The aim is to find, among 14 crystals of three elements, one with an elastic constant C11 of 355 GPa, within 20 GPa. Candidates are calculated one by one with r2SCAN in VASP. The table lists the formation energy of every candidate, taken from earlier calculations.

\begin{tabular}{lrr}
\hline
candidate & structure & formation energy (eV/atom) \\
\hline
Ga4SbAs3 & P-43m & -0.371 \\
Hf4C3N & Pm-3m & -1.449 \\
Sc3AlN & Pm-3m & -1.219 \\
ZrNbC2 & P-3m1 & -0.886 \\
Al2InAs3 & P3m1 & -0.527 \\
In3P2N & P3m1 & -0.124 \\
MgSnAs2 & I-42d & -0.421 \\
MgSiAs2 & I-42d & -0.425 \\
Ga4InAs5 & I-4 & -0.438 \\
Zr3TiN4 & Pm-3m & -1.934 \\
SrCdO2 & P4/mmm & -2.091 \\
Al3As2N & I-4m2 & -0.650 \\
ScInN2 & R-3m & -1.056 \\
TiAlRu2 & Heusler & -0.839 \\
\hline
\end{tabular}

The choice follows a trend seen in earlier results for crystals of three elements: where the formation energy is higher, the elastic constant C11 is mostly lower.

The first candidate is ScInN2, with a calculated elastic constant C11 of 395 GPa.

Too high. The next choice is ZrNbC2, whose formation energy is higher at −0.886 eV/atom. It yields 526 GPa.

Contrary to the rule of thumb, ZrNbC2 is further from the target than the previous candidate. The formation energy is not the only factor. Since the value is above the target, a candidate with a higher formation energy follows: Ga4SbAs3, at −0.371 eV/atom. Result: 108 GPa.

A linear estimate from the last two results gives a formation energy of about −0.675 eV/atom. The closest remaining candidate is Al3As2N (−0.650 eV/atom), which yields 195 GPa.

Since the value is below the target, a candidate with a lower formation energy follows: TiAlRu2, at −0.839 eV/atom. Result: 365 GPa.

This is the crystal that was looked for, after five runs.